Goal: among 13 crystals of four elements, find one with a longitudinal speed of sound of 3.528 km/s within 0.100 km/s. Each candidate is calculated in turn with MACE-MPA-0 using MACE 0.3.16.

Known values of mean atomic mass for the candidates are as follows.

\begin{tabular}{lrr}
\hline
candidate & structure & mean atomic mass (u) \\
\hline
FeNi5PdRe & P4/mmm & 80.2 \\
Al3In3WO12 & R3 & 42.2 \\
TaCd2SbAs4 & Pmm2 & 103.4 \\
Al2Ga4As5P & P1 & 61.5 \\
Ti4CoNi3Si4 & Pm & 44.9 \\
NiAu2PdSn4 & P-3m1 & 129.2 \\
InFeH2O4 & Pm & 29.6 \\
Hf2Ti2TaN5 & Imm2 & 70.4 \\
TiTaCN & P4/mmm & 63.7 \\
AlIn2P2N & Pm & 55.4 \\
ReMoSbS2 & Pm & 93.6 \\
BaSrIrO4 & I4mm & 68.7 \\
FeCoNi2B2 & Fmm2 & 42.3 \\
\hline
\end{tabular}

For crystals of four elements, a higher mean atomic mass has mostly gone with a lower longitudinal speed of sound in earlier results. The choice is guided by that.

First up: FeNi5PdRe, with a longitudinal speed of sound of 5.449 km/s. Above target, so the search moves to a higher mean atomic mass: NiAu2PdSn4 at 129.2 u gives 3.479 km/s. This crystal is the one sought, matching 3.528 km/s. The search ends after two runs.